Finding a crystal with a given band gap among crystals with the half-Heusler structure that contain oxygen

The task: find one of 9 crystals with the half-Heusler structure that contain oxygen whose band gap is 0.4 eV, within 0.1 eV. We calculate candidates one by one with PBE in GPAW 26.7.0. For each candidate, earlier calculations provide the formation energy. We list these values below.

```
candidate	formation energy (eV/atom)
NaAgO	-0.500
CeSO	-2.159
CeSeO	-1.842
ZrSO	-1.839
MoSO	-0.607
ZrSeO	-1.461
HfSO	-1.815
CeTeO	-1.212
ZrTeO	-0.802
```

Earlier results for crystals with the half-Heusler structure that contain oxygen show that those with a higher formation energy mostly have a smaller band gap. We use this to guide the choice. First we calculate ZrSO. We get 1.2 eV. The result lies above the target. The next candidate needs a higher formation energy. We take MoSO (−0.607 eV/atom) and get 0.3 eV. This crystal fits the target of 0.4 eV. We end the search here.